To see at which biaxial strain in the (001) plane LiZrCuS3 (Cmcm) attains a minimum direct gap of 0.61 eV, within 0.01 eV, we run a sequence of calculations with PBE in GPAW 26.7.0. We should keep in mind that runs can only be made at the following settings: 0, +0.75, +1.5 and +2.25 %.

A first run at +0.75 % yields 0.57 eV.

That is too low, and from one run we cannot tell which way to go. So we try +1.5 % as well, which gives 0.61 eV. The result is close enough to the target of 0.61 eV, and no further runs are needed.